The task is to find which of 13 crystals that contain indium has a band gap of 2.002 eV, to within 0.100 eV. We work through the candidates one by one. The calculations use PBE in ABINIT.

Earlier calculations give the formation energy for each candidate. They are listed in the table below.

\begin{tabular}{lrr}
\hline
candidate & structure & formation energy (eV/atom) \\
\hline
InB2N3 & Cm & -0.59 \\
In2PN & P-4m2 & 0.08 \\
GaIn3N4 & Pm & 0.00 \\
ZrInCN & P4/mmm & -0.11 \\
CsRbScInF6 & F-43m & -3.04 \\
In3B5N8 & C2 & -0.32 \\
AlGaIn2As4 & P3m1 & -0.29 \\
AlIn3O6 & R3 & -1.82 \\
GaIn3N4 & P3m1 & 0.01 \\
Al2GaInN4 & Pm & -0.71 \\
Zn4GaInOs2 & R-3m & 0.37 \\
Li2In2SiGe3O12 & P1 & -1.86 \\
AlGaInAs3 & Cm & -0.33 \\
\hline
\end{tabular}

Among crystals that contain indium, a higher formation energy mostly goes with a smaller band gap. This is known from earlier results. It guided my choice.

1. First we calculate In2PN. It gives 0.000 eV.
2. The result is below the target. The next candidate should have a lower formation energy. We choose AlIn3O6, at -1.82 eV/atom. It gives 1.592 eV.
3. The value is too low, so the next crystal needs a lower formation energy. We try Li2In2SiGe3O12 (-1.86 eV/atom) and get 2.686 eV.

After three runs, the search did not find the wanted crystal. Its formation energy should lie between -1.86 eV/atom and -1.82 eV/atom, given the search rule and the results so far. We have no untried candidate with a formation energy in that range. Of the crystals we tried, AlIn3O6 came closest, with 1.592 eV.